In this part I wanted to find out at which biaxial strain in the plane normal to [001] the volume per atom of AgCl (rock salt) reaches 20.54 Å³, within 0.03 Å³. To answer this I ran calculations with PBEsol in the unnamed code. Only -1.5, -0.5, 0, +1.5 and +2 % could be used as settings in my runs.

The first calculation was at 0 %, and the result was 20.21 Å³.

Because stretching a crystal usually gives it more volume, and my value was too low, I tried +2 % next and obtained 20.55 Å³.

Since this lies within the tolerance, I took it as the final result and stopped.